The net spin moment per atom is to be calculated with PBE in CP2K, one crystal at a time, until one of 8 crystals of space group Amm2 is found with a value of 0.111 μB, within 0.020 μB. All calculations start from structures that were relaxed earlier with PBEsol.

Before the search starts, the density of states near the Fermi level of the candidates is already available from earlier calculations. The values are collected here.

```
candidate,DOS within 0.2 eV of the Fermi level (states/eV per atom)
Fe3Mo3Sn2,0.590
VMnB2,0.604
Co3PtSi4,0.475
NbMnB2,0.499
TaMnB2,0.456
MoPbSeO3,0.245
VWO5,0.309
Ta2Cr3CN4,0.390
```

For crystals of space group Amm2, earlier results suggest that the density of states near the Fermi level and the net spin moment per atom mostly rise together. Candidates with a higher density of states near the Fermi level are therefore expected to have a larger net spin moment per atom.

The first candidate is MoPbSeO3, with a net spin moment per atom of 0.000 μB.

Since the value is too low, the next crystal should have a higher density of states near the Fermi level. The choice is VWO5, at 0.309 states/eV per atom, and it yields 0.117 μB.

The result matches the target of 0.111 μB within the tolerance, and this crystal is the one sought. The search ends after two runs.